We want to find, among 14 crystals that contain sodium, one with a formation energy of −2.7090 eV/atom (within 0.0900 eV/atom). Each candidate is calculated in turn using PBEsol in GPAW 26.7.0. The table below lists the volume per atom of each candidate, as known from earlier calculations.

| candidate | structure | volume per atom (Å³) |
|---|---|---|
| Na6GeTe | Pmmm | 37.441 |
| NaLiTa2O6 | R3 | 11.385 |
| Na4HgP2 | R-3m | 25.949 |
| Na3AsSe3 | R3c | 24.376 |
| Na2Ag2TeSe | P4mm | 22.951 |
| NaIn2AgS4 | C2/m | 20.117 |
| NaInBrCl | P4mm | 25.395 |
| NaLiCl2 | Amm2 | 20.336 |
| Cs2NaBiF6 | P4/mmm | 19.904 |
| NaInTe2 | R-3m | 29.488 |
| NaAsF4 | Cmcm | 19.470 |
| NaAuB2Te4 | I422 | 22.095 |
| NaZnAs | P4/nmm | 19.916 |
| K2NaBiF6 | P4/mmm | 18.714 |

For crystals that contain sodium, earlier results show that those with a larger volume per atom mostly have a higher formation energy. That helps decide which candidate to try next. For the first calculation I took NaIn2AgS4. The result is −0.6300 eV/atom. This is too high. Going to a smaller volume per atom leads to NaLiTa2O6, at 11.385 Å³, which gives −2.6905 eV/atom. So this is the one, and the search ends after two runs.